Looking for a target effective hole mass among crystals that contain lutetium

We are looking for a crystal among 10 crystals that contain lutetium with an effective hole mass of 1.864 mₑ, give or take 0.040 mₑ. Each candidate is calculated in turn with r2SCAN+rVV10 in VASP. All geometries were relaxed with r2SCAN beforehand. From previous calculations, we already know the minimum direct gap of every candidate. They are listed below.

```
candidate	structure	minimum direct gap (eV)
La2LuAl3O9	P-3m1	4.1
LuAlO3	P6_3/mmc	4.5
CsLuBr2Cl2	R3m	4.9
Rb2LiLuCl6	R-3m	5.8
Lu3Y3Ta2O14	C2	4.1
K2LiLuCl6	R-3m	5.7
LuYSi2O7	C2/m	5.2
LaLuAl2O6	P4/mmm	4.2
La2LuAlO6	C2/m	4.4
Cs2LiLuCl6	R-3m	5.9
```

In earlier results for crystals that contain lutetium, the crystals with a larger effective hole mass were mostly the ones with a larger minimum direct gap, so we use the minimum direct gap to guide the search.

The first candidate, K2LiLuCl6, gives 1.604 mₑ. To bring the value up, we choose a crystal with a larger minimum direct gap, namely Cs2LiLuCl6 (5.9 eV). The result is 1.886 mₑ. This is close enough to the target of 1.864 mₑ, so the search ends with this crystal after two runs.